### Tuning the density of WC (WC type) by pressure

The aim is to find the pressure that gives WC (WC type) a density of 16.03 g/cm³, to within 0.01 g/cm³. Runs with LDA in VASP 6.6.1 settle the question. Runs are available only at the following settings: 0, 2.5, 5 and 7.5 GPa.

The search starts at 0 GPa, which gives 15.94 g/cm³. At this point the value is too low. We know that pressure raises the density. Following that, the next choice is 5 GPa, and the result is 16.12 g/cm³. Drawing a straight line through the last two results puts the target near 2.5 GPa. The closest setting on offer is 2.5 GPa, and it gives 16.03 g/cm³. That is within the tolerance, so the search ends here.